### Search over biaxial strain in the (001) plane for a target density of Ti2WGe6 (C222)

It is to be determined at which biaxial strain in the (001) plane the density of Ti2WGe6 (C222) is 8.745 g/cm³, with a tolerance of 0.040 g/cm³. MACE-MPA-0 calculations in MACE are used for this. The runs are limited to -3, -1.5, 0, +1.5 and +3 %, and no other settings can be calculated.

A first run was made at 0 %, giving 8.366 g/cm³. Because stretching a crystal usually lowers its density, a value that is too low indicates on which side the next setting should lie. The run is therefore made with −3 %. It gives 8.734 g/cm³. The value is accepted, since it falls within the tolerance of the target. The search ends after two runs.